The target is a mean nearest-neighbour distance of 2.21 Å, with a tolerance of 0.02 Å, among 12 crystals of space group P6_3mc that contain nitrogen. Each candidate is calculated in turn with PBEsol in Quantum ESPRESSO.

The following table lists the known mean atomic mass of each candidate.

```
candidate  mean atomic mass (u)
Ga3PN2                     44.7
LiRuN                      40.7
Al3BN4                     18.5
Al2BN3                     17.8
AlGa2N3                    34.7
Ga2InN3                    49.4
AlIn3N4                    53.4
In4PN3                     66.5
LiFeN                      25.6
Sc5C3N                     30.5
AlB2N3                     15.1
Sc2BN3                     23.8
```

Among crystals of space group P6_3mc that contain nitrogen, a higher mean atomic mass has mostly gone with a larger mean nearest-neighbour distance in earlier results, and the search uses this as a guide.

Starting with AlB2N3, the calculation gives 1.60 Å. With the result too low, In4PN3 follows, having a higher mean atomic mass of 66.5 u. It gives 2.21 Å. The search ends here, since this crystal meets the target of 2.21 Å.